The aim is to find which of 11 crystals that contain gallium has a volume per atom of 21.28 Å³, within 0.50 Å³, calculating one candidate at a time with PBEsol in VASP 6.6.1. The table gives the known mean atomic mass of every candidate.

```
candidate    structure  mean atomic mass (u)
GaIn3N4           P3m1                 58.78
Al2Ga5InP8          Cm                 47.82
CaGa2         I4_1/amd                 59.84
GaInN2           P-4m2                 53.14
Y2Sc3GaN6           R3                 38.87
GaIn2             Cmcm                 99.79
Al2Ga5As4P3        R3m                 56.80
Al5GaSb3As3         Pm                 66.22
CaGa              Cmcm                 54.90
Al2Ga5InN8       I-4m2                 39.34
AlGa2In5P8          Pm                 61.77
```

For crystals that contain gallium, earlier results indicate that volume per atom is mostly larger where mean atomic mass is higher. The search uses this to pick candidates.

A first calculation on Y2Sc3GaN6 yields 14.08 Å³. Too low. Next is AlGa2In5P8, whose mean atomic mass of 61.77 u is higher, with a result of 23.36 Å³. Next, Al2Ga5As4P3 is chosen, since its mean atomic mass of 56.80 u lies nearest to the 56.64 u given by a straight line through the last two results. It gives 21.63 Å³. That matches 21.28 Å³ closely enough, so the search stops after three runs.